The question is which of 10 crystals of space group P4/mmm has a transverse speed of sound of 2.554 km/s, within 0.070 km/s. Candidates were calculated one after another with PET-OMAD-S using UPET.

The mean atomic mass of each candidate is already known and is listed below.

| candidate | mean atomic mass (u) |
|---|---|
| WMoO6 | 47.0 |
| AlCuAg2 | 76.6 |
| CuPt | 129.3 |
| La2PS | 85.2 |
| GeSnSe2 | 87.3 |
| Ba2GaSbO6 | 56.2 |
| LiScPd2 | 66.2 |
| Sc2SbAs | 71.6 |
| AgPt | 151.5 |
| AuPt | 196.0 |

Among crystals of space group P4/mmm, a higher mean atomic mass has been found in earlier results to go mostly with a lower transverse speed of sound, and the choice of candidates was guided accordingly.

For AgPt, the first candidate, the calculation gave 1.882 km/s. As the value fell short of the target, CuPt, whose mean atomic mass is lower at 129.3 u, was calculated next and gave 1.963 km/s. A crystal with a lower mean atomic mass was needed after this low value, and GeSnSe2, at 87.3 u, was calculated, giving 2.110 km/s. This result is too low, so a candidate with a lower mean atomic mass was taken next: LiScPd2, with a mean atomic mass of 66.2 u. It gave 2.435 km/s. By a linear estimate from the two latest results, the target corresponds to a mean atomic mass of about 58.5 u. The closest remaining candidate, Ba2GaSbO6 at 56.2 u, yielded 3.584 km/s. The search was concluded without a match. On the basis of the results obtained and the rule by which the search was guided, the sought crystal would be expected to have a mean atomic mass between 56.2 u and 66.2 u, but none of the remaining untried candidates falls in that range. The closest value found was that of LiScPd2, at 2.435 km/s.